## The biaxial strain in the (001) plane at which Pt3Rh (Cu3Au type) reaches a chosen density

The target is a density of 19.341 g/cm³ for Pt3Rh (Cu3Au type), with a tolerance of 0.020 g/cm³, and the setting to be varied is the biaxial strain in the (001) plane. The calculations are done with r2SCAN in the unnamed plane-wave code. It should be kept in mind that the runs are restricted to the settings -1.2, 0, +1.2 and +2.4 %.

As a starting point, a run at 0 % yields 19.175 g/cm³. Stretching a crystal usually lowers its density, as is known from physics. With the current value too low, this fixes the side on which the next setting lies, and -1.2 % was therefore run. Its result was 19.354 g/cm³. This result lies close enough to the target, so no further runs are needed.